### Finding the biaxial strain in the (0001) plane at which NiCu3 (R-3m) reaches a set density

For NiCu3 (R-3m), the biaxial strain in the (0001) plane is sought that brings the density to 9.253 g/cm³, within 0.020 g/cm³, using PBEsol calculations in VASP. Only the settings -2, -1, 0, +1 and +2 % can be computed.

At −1 %, the first run yields 9.496 g/cm³.
So far the result is too high. Because stretching a crystal usually lowers its density, the search moves to 0 %. The result there is 9.373 g/cm³.
Drawing a straight line through the last two points puts the target near +1.0 %. At +1 %, the nearest available setting, the value is 9.255 g/cm³.
This meets the target: at +1 %, the value is 9.255 g/cm³, after three runs.